# Crystals of two elements: picking a crystal with the desired basal-plane product of resistivity and mean free path

There are 11 crystals of two elements to choose from, and the goal is a basal-plane product of resistivity and mean free path of 9.4 ×10⁻¹⁶ Ω m² within 0.5 ×10⁻¹⁶ Ω m². Candidates are calculated in turn with PBEsol in VASP. Earlier calculations already provide the volume per atom of all candidates:

```
candidate  structure  volume per atom (Å³)
CoIr            P3m1                  12.5
FeW           P4/mmm                  13.4
AgPd3         I4/mmm                  15.0
LaGe2         I4/mmm                  25.6
AgSn           P-3m1                  21.4
WMo           P4/nmm                  15.5
Hf2Al         I4/mcm                  19.8
IrW           P4/mmm                  14.8
NiIr          P4/mmm                  12.3
Al3Ag          P-6m2                  16.3
AgAu3          P-3m1                  16.9
```

The choice follows a trend seen in earlier results for crystals of two elements: those with a larger volume per atom mostly have a larger basal-plane product of resistivity and mean free path as well. The first candidate is Hf2Al, with a basal-plane product of resistivity and mean free path of 16.5 ×10⁻¹⁶ Ω m². That is too high, so the next pick has a smaller volume per atom: FeW, with 13.4 Å³. It gives 9.5 ×10⁻¹⁶ Ω m². That matches the target within the tolerance, so the search stops with this crystal.